We calculate the minimum direct gap of 11 crystals of two elements one after the other with mBJ in VASP 6.6.1, until a value lies within 0.20 eV of 1.67 eV. All calculations used structures relaxed beforehand with PBEsol.

The mean atomic mass of each candidate, known beforehand, is listed here.

```
candidate     structure  mean atomic mass (u)
Sc2O3             P-3m1                    28
TiO2             rutile                    27
K3Sb              Fm-3m                    60
InSe               Pnnm                    97
Si15Ge             Amm2                    31
TiO2             P6_222                    27
Li3Sb             Fm-3m                    36
SiC         zinc blende                    20
Si3Ge              Fmm2                    39
Li2S       antifluorite                    15
K2Se       antifluorite                    52
```

Earlier results show a trend for crystals of two elements. Those whose mean atomic mass is higher mostly have a smaller minimum direct gap, and this guides the selection.

1. The search begins with K2Se, which gives 4.59 eV.
2. The result exceeds the target. Moving to a higher mean atomic mass, we take InSe (97 u), which gives 1.71 eV.

This is the crystal the search was looking for.